The question now is at which share of Au replaced by Pd the volume per atom of NaAuPb (Fmmm) reaches 23.0 Å³, to within 0.1 Å³. I answer it with PET-OMat-S calculations in UPET. For this question I work with the settings 0, 25, 50, 75 and 100 % only, because those are the ones at which a run can be done.

I begin at 25 %, which gives 24.8 Å³. So far the result is too high, but one point alone does not show the direction. At 0 % I obtain 25.6 Å³. Drawing a straight line through the last two results, I expect the target near 81 %. I take the closest available setting, 75 %, and get 23.5 Å³. A linear estimate based on the last two runs points to about 93 %. At 100 %, the nearest available setting, the result is 23.0 Å³. That is within the tolerance, so I stop here.

For reference, here are all of these runs in the order I carried them out.

```
share replaced (%)  volume per atom (Å³)
25                                  24.8
0                                   25.6
75                                  23.5
100                                 23.0
```